Effective hole mass among crystals of space group C2

Search across 12 crystals of space group C2. Target effective hole mass: 0.32 mₑ ± 0.05 mₑ. Each candidate is run with PBEsol in the unnamed plane-wave code.

For each candidate, band gap is already known from earlier calculations:

| candidate | band gap (eV) |
|---|---|
| Ge3SnS8 | 2.04 |
| AlAgSiTe2Se2 | 1.45 |
| Al2GaAg3Se6 | 0.35 |
| Cs2Ag2SiGeO6 | 1.54 |
| Mg2GeSnAs2P2 | 1.04 |
| Ge3Sn3N8 | 0.56 |
| K2Ag2SiGeO6 | 1.23 |
| Rb2Ag2SiGeO6 | 1.42 |
| SiC3O8 | 6.63 |
| Li2Al2TeSe3 | 2.54 |
| LiAsP3HO10 | 4.48 |
| Mg2Si2AsP3 | 1.11 |

Earlier results on crystals of space group C2 show a trend: where band gap is larger, effective hole mass is mostly larger. Candidates are chosen with this in mind. Li2Al2TeSe3 is run first and gives 0.53 mₑ. Result too high. Next candidate Ge3SnS8, band gap 2.04 eV, smaller than before. Result 0.62 mₑ. Against expectation, Ge3SnS8 lands further from the target. So band gap is not the only factor. Result too high. Next candidate Mg2GeSnAs2P2, band gap 1.04 eV, smaller than before. Result 0.22 mₑ. Straight-line estimate for band gap: 1.29 eV. Of the remaining crystals, K2Ag2SiGeO6 (1.23 eV) comes closest. Result 1.10 mₑ. This is too high, so a crystal with a smaller band gap comes next: Mg2Si2AsP3, whose band gap is 1.11 eV. It gives 0.31 mₑ. That matches the target of 0.32 mₑ, so this crystal is the answer. Search closed after five runs.